**Share of P replaced by Sb as a control on the volume per atom of GaInP2 (R3m)**

For GaInP2 (R3m), the question is which share of P replaced by Sb yields a volume per atom of 28.67 Å³ within 0.50 Å³. Calculations with PBE, carried out in CP2K 2026.2, provide the answer. Calculations are available only at the following settings: 0, 25, 50, 75 and 100 %.

Starting at 100 %, the result is 33.63 Å³. Starting from an end setting, the search obtained a value above the target, so only settings on the opposite side remain under consideration. Of these, 50 % is taken next and gives 28.40 Å³. With the result now inside the tolerance, the search ends. It required two runs in all.